This memo describes a search among 10 crystals that contain yttrium for one with a Debye temperature of 236 K, within 8 K. Candidates are calculated one by one with PET-OMAD-S in UPET.

For each candidate, the volume per atom is already known from previous calculations and is listed below.

```
candidate    structure  volume per atom (Å³)
Y3PbS4           Pm-3m                 21.69
Y3TiN4           Pm-3m                 13.07
YTe            WC type                 28.29
Li2YSbTeSe3         Pm                 23.69
Cs2NaYF6         Fm-3m                 18.29
YGa2N3           I-4m2                 13.34
YMg2SbC         P4/mmm                 19.27
Y3Mg3Ag2Hg        Amm2                 22.82
YAgSn            P-62m                 22.67
YCuAs2          P4/nmm                 18.10
```

The selection relies on a trend seen in earlier results for crystals that contain yttrium: those with a larger volume per atom mostly have a lower Debye temperature.

The first candidate is YAgSn, whose Debye temperature comes out as 267 K. The result lies above the target, so Li2YSbTeSe3 is taken next because of its larger volume per atom of 23.69 Å³. It gives 232 K. This is the crystal that was sought, and the search ends.